We want to find the biaxial strain in the (0001) plane at which Mo4Se7S (P3m1) has a band gap of 0.607 eV, to within 0.004 eV. The calculations are done with PBE+D3(BJ) in GPAW. Keep in mind that calculations are possible at -3.6, -2.4, -1.2 and 0 % and at no other settings.

Run 1 is made at 0 %. Result: 0.570 eV. Because the opening run was made at an extreme setting and already gave a value that is too low, the search can only move in one direction. We continue with −2.4 %, which yields 0.643 eV. The last two runs, joined by a straight line, point to roughly −1.2 %. At −1.2 %, the nearest setting available, the result is 0.606 eV. That is close enough to the target, and no further run is needed.

The following table summarises the runs in the sequence in which they were performed.

```json
[
  {"strain (%)": 0, "band gap (eV)": 0.570},
  {"strain (%)": -2.4, "band gap (eV)": 0.643},
  {"strain (%)": -1.2, "band gap (eV)": 0.606}
]
```